The question was which of 11 crystals of space group P-6m2 that contain sulfur has a transverse speed of sound of 1.5 km/s, within 0.1 km/s. The transverse speed of sound had to be calculated with PET-MAD-S 1.6 in UPET for one candidate at a time.

As a starting point, here are the volumes per atom of the candidates from earlier calculations.

```
candidate  volume per atom (Å³)
V2SiS2N2                 11.481
Ba2Li2CS                 21.834
Ba3SeS2                  34.117
Ti7NbS8                  15.023
Nb2SeS                   16.593
V2SeS                    14.317
Ba2Ag2CS                 24.144
Ba2Na2CS                 25.181
V2SiAs2S2                17.755
ZrTi7S8                  15.337
Ta2SeS                   16.231
```

Among crystals of space group P-6m2 that contain sulfur, a larger volume per atom has mostly gone together with a lower transverse speed of sound in earlier results, and this guided the search.

For Ba2Li2CS, the first candidate, the result was 2.3 km/s. This value is too high. A larger volume per atom was called for, so I chose Ba2Ag2CS, at 24.144 Å³, which gave 1.4 km/s. This crystal is therefore the one sought, found after two runs.